Screening films with (110) faces for a target work function

The aim is to identify which of 12 films with (110) faces has a work function of 3.691 eV, within 0.050 eV. The work function is calculated for one candidate at a time, using PBE in GPAW. The following table gives the mean nearest-neighbour distance of each candidate, taken from previous calculations.

```
candidate      crystal structure                    film  mean nearest-neighbour distance (Å)
ScZrRu2(110)                   –  9 Å, Zr at the surface                               2.7248
BAs(110)             zinc blende                   5.1 Å                               2.0544
WMoSi3Ge(110)               P4mm                   9.2 Å                               2.5425
FeRu(110)              CsCl type                   4.2 Å                               2.5262
LiInAg2(110)             Heusler                   4.7 Å                               2.8308
LiMgAgGe(110)                  –  9 Å, Mg at the surface                               2.7265
MnNi2Sn(110)             Heusler                   8.6 Å                               2.5418
Ca(110)                      fcc                   9.8 Å                               3.8597
WMoSi4(110)               P4/mmm                   6.8 Å                               2.5584
YMg(110)               CsCl type                   8.1 Å                               3.2408
CoNiSi4(110)            I4_1/amd                   5.7 Å                               2.3158
Li2AgSn(110)               F-43m                   4.7 Å                               2.7360
```

For films with (110) faces, previous results indicate that the work function is mostly smaller where the mean nearest-neighbour distance is larger. The next candidate is chosen on this basis.

For MnNi2Sn(110), the first crystal considered, the calculation gives 4.399 eV. Being above the target, this result points to a crystal with a larger mean nearest-neighbour distance. YMg(110), whose mean nearest-neighbour distance is 3.2408 Å, gives 3.561 eV. Being below the target, this result points to a crystal with a smaller mean nearest-neighbour distance. LiInAg2(110), whose mean nearest-neighbour distance is 2.8308 Å, gives 3.700 eV. With this result the search is complete after three runs. The crystal matches 3.691 eV within the tolerance.